## Target band gap among crystals that contain zirconium

Task: find which of 11 crystals that contain zirconium has a band gap of 1.011 eV within 0.200 eV, calculating the band gap with HSE06 in VASP for one candidate at a time. Before these calculations, the structures were relaxed using r2SCAN.

Already available for all candidates is the mean atomic mass:

| candidate | mean atomic mass (u) |
|---|---|
| ZrHfSN2 (Cm) | 66.0 |
| Zr3TiO8 (Pmm2) | 37.5 |
| ZrTi2Pb3O9 (P4/mmm) | 63.5 |
| ZrHfN2O (Cm) | 62.7 |
| Ba2Sr2Zr3HfO12 (P-1) | 54.7 |
| Ba2ZrSnO6 (P4/mmm) | 58.1 |
| Zr2V2C3N (R-3m) | 41.8 |
| BaZrSe3 (Pnma) | 93.1 |
| MgZrTiO5 (Cmc2_1) | 30.4 |
| ZrZnCu2Se4 (Aem2) | 74.9 |
| ZrRuTe (half-Heusler) | 106.6 |

The choice is guided by earlier results for crystals that contain zirconium: a higher mean atomic mass mostly means a smaller band gap.

First: Ba2ZrSnO6, giving 3.842 eV. Too high. Next is BaZrSe3, whose mean atomic mass is higher (93.1 u). Result: 1.055 eV. This is the crystal sought. The search took two runs.